At what strain along [010] under uniaxial stress does the mean nearest-neighbour distance of MgZn3S4 (Pm) come to 2.3281 Å, within 0.0005 Å? The runs below, done with PBEsol in GPAW 26.7.0, answer this. I should say that runs are possible at -2.4, -1.2, 0, +1.2 and +2.4 % and at nothing in between.

I started at +2.4 %, which gave 2.3349 Å. The value so far is too high. Since stretching a crystal usually moves its atoms apart, the next setting belongs on the side that corrects this, so I tried +1.2 %, which gives 2.3335 Å. A linear estimate from the last two runs gives about -3.4 %. The next run was therefore at -2.4 %, the nearest available setting, with a result of 2.3246 Å. Drawing a straight line through the last two results puts the target at roughly -1.0 %. The closest setting I could use was -1.2 %, and it gave 2.3280 Å. This result is close enough to 2.3281 Å, so no further runs are needed. The search took four runs in total.